The target is a band gap of 2.91 eV, with a tolerance of 0.20 eV. There are 10 crystals of space group P6_222 to choose from. We calculate them one at a time, with LDA in SIESTA. The mean atomic mass does not need to be calculated. The table below gives it for every candidate.

<table>
<tr><th>candidate</th><th>mean atomic mass (u)</th></tr>
<tr><td>ZnSe</td><td>72.2</td></tr>
<tr><td>CaSO4</td><td>22.7</td></tr>
<tr><td>NbSi2</td><td>49.7</td></tr>
<tr><td>SnO2</td><td>50.2</td></tr>
<tr><td>MoSn2</td><td>111.1</td></tr>
<tr><td>CaSeO4</td><td>30.5</td></tr>
<tr><td>GeO2</td><td>34.9</td></tr>
<tr><td>MoPb2</td><td>170.1</td></tr>
<tr><td>MoC2</td><td>40.0</td></tr>
<tr><td>CO2</td><td>14.7</td></tr>
</table>

Here is a useful pattern from earlier results. Among crystals of space group P6_222, the band gap is mostly smaller when the mean atomic mass is higher. This guides the search. Our first choice is MoC2. For it we obtain 0.00 eV. This falls short of the target. Next we look for a lower mean atomic mass. We take CO2, whose mean atomic mass is 14.7 u. It yields 6.18 eV. By a straight line through the last two points, the target lies near 28.1 u in mean atomic mass. CaSeO4 (30.5 u) is nearest and gives 2.94 eV. So this crystal matches the target of 2.91 eV. We can stop the search now.